We searched 16 crystals of space group P3m1 that contain tellurium for a crystal whose formation energy equals −0.20 eV/atom to within 0.04 eV/atom, calculating one candidate at a time with LDA in SIESTA 5.4.2.

The table below gives the mean nearest-neighbour distance for each candidate, as obtained in previous calculations.

| candidate | mean nearest-neighbour distance (Å) |
|---|---|
| AlGe2SbTe5 | 2.8858 |
| WMo3Te7Se | 2.6835 |
| SbAs5Te7Se2 | 2.8540 |
| MgZnTe2 | 2.6717 |
| GaInTe2 | 2.6647 |
| Mo2Te3Se | 2.6572 |
| NbWTe2Se2 | 2.6295 |
| ZrWTeS3 | 2.5318 |
| ZnCdHg2Te2S2 | 2.5103 |
| Ga2TeSe | 2.4899 |
| In2TeSe | 2.7288 |
| Sn4Te7Se | 3.0131 |
| VMoTeSe3 | 2.5357 |
| Ti2TeSe2S | 2.5366 |
| ZrNbTeS3 | 2.5550 |
| In8TeSe4S3 | 2.6237 |

Earlier results for crystals of space group P3m1 that contain tellurium showed that those with a larger mean nearest-neighbour distance mostly had a higher formation energy. This guided the choice of candidates.

The search began with Ti2TeSe2S, which gave −1.03 eV/atom. As the last result was too low, the search moved to a larger mean nearest-neighbour distance and took AlGe2SbTe5 (2.8858 Å), giving −0.18 eV/atom. With this result, the crystal that was looked for had been found.